## Pressure as a control on the maximum zone-centre phonon frequency without LO shift of BeTe (zinc blende)

Using PBEsol in VASP 6.6.1, we look for the pressure that brings the maximum zone-centre phonon frequency without LO shift of BeTe (zinc blende) to 526.56 cm⁻¹, allowing a tolerance of 3.00 cm⁻¹. It should be kept in mind that the calculations were restricted to 0, 2, 4 and 6 GPa.

At 0 GPa, the initial run returns 471.61 cm⁻¹.

A value that is too low at the very end of the range leaves only one direction open. The search accordingly moves to 2 GPa, where the result is 491.58 cm⁻¹.

Fitting a straight line to the last two results gives an estimate of about 5.5 GPa. The nearest available choice is 6 GPa, where the calculation returns 526.85 cm⁻¹.

The value falls within the tolerance, and the search stops here, having used three runs.

The runs discussed so far are gathered below, arranged in the sequence in which they were performed.

| pressure (GPa) | max. phonon at Γ, no LO shift (cm⁻¹) |
|---|---|
| 0 | 471.61 |
| 2 | 491.58 |
| 6 | 526.85 |